Tuning the maximum zone-centre phonon frequency without LO shift of NbP (WC type) by biaxial strain in the (10-10) plane

We ask at which biaxial strain in the (10-10) plane the maximum zone-centre phonon frequency without LO shift of NbP (WC type) reaches 374 cm⁻¹, within 1 cm⁻¹, and answer with r2SCAN calculations in VASP. Runs are available at -2.25, -1.5, -0.75 and 0 % and at no other setting.

The first run, at −2.25 %, gives 388 cm⁻¹. The opening run at the edge of the range returns a value above the target. That leaves settings on one side only, and −0.75 % comes next, with a result of 373 cm⁻¹.

The result lies within the tolerance, which ends the search after two runs. An interpolation between the runs places exactly 374 cm⁻¹ at about −0.850 %.